The goal is to find, among 10 crystals that contain zinc, a crystal with a minimum direct gap of 3.216 eV. A deviation of 0.090 eV is accepted. The minimum direct gap of each candidate is computed separately with PBEsol in the unnamed code. Earlier calculations give the formation energy for every candidate. The following table lists them.

```
candidate	structure	formation energy (eV/atom)
Mg3Zn3SeS5	P3m1	-1.082
Zn3CdS4	P-4m2	-0.772
Mg3ZnO4	Pm-3m	-2.422
Zn3PbTe4	P6_3mc	-0.268
Zn4SiSnO8	I-4	-1.729
Mg2ZnGeO4	P4mm	-1.864
Mg2Zn2CdS5	R3m	-1.008
Zn5Cd5Te8S2	Cm	-0.404
MgZnTe2	Pmc2_1	-0.595
ZnAlGaO4	Imma	-2.271
```

For crystals that contain zinc, earlier results link the formation energy and the minimum direct gap. Where the formation energy is higher, the minimum direct gap is mostly smaller. This guides the selection. The first candidate is Mg3Zn3SeS5. Its minimum direct gap comes out as 1.814 eV. Too low, so we move to a lower formation energy. The candidate is ZnAlGaO4, at -2.271 eV/atom. The calculation yields 3.224 eV. This is the crystal that was looked for. No further candidates need to be checked.